Calculations with WC in SIESTA 5.4.2 are used to find the pressure at which the lattice parameter a of Si3N4 (P6_3/m) equals 7.557 Å to within 0.004 Å. Only the settings 0, 2, 4 and 8 GPa were available for the runs.

A first run is made at 0 GPa and gives 7.645 Å. It is known that pressure usually shortens the lattice parameters. With the present value too high, the next run therefore uses 2 GPa, which yields 7.622 Å. A straight line through the last two runs reaches the target at about 7.7 GPa. The nearest available setting is 8 GPa, and it gives 7.560 Å. Since this result is close enough to the target of 7.557 Å, the search ends.